The task is to find the biaxial strain in the (010) plane at which TiTa5Ru6 (P2/m) has a mean nearest-neighbour distance of 2.573 Å, allowing a deviation of 0.003 Å. To do so, we perform calculations with r2SCAN in VASP. The calculations can be carried out only at the following settings: -3, -2, -1 and 0 %.

The first run, at 0 %, gives 2.643 Å. The value so far is too high. We know that stretching a crystal usually moves its atoms apart, so the next setting to try is -1 %. It gives 2.625 Å. If we draw a straight line through the last two runs, it meets the target at roughly -3.9 %. We therefore take the nearest available setting, -3 %, and obtain 2.575 Å. The result meets the target of 2.573 Å within the tolerance, and no further runs are needed.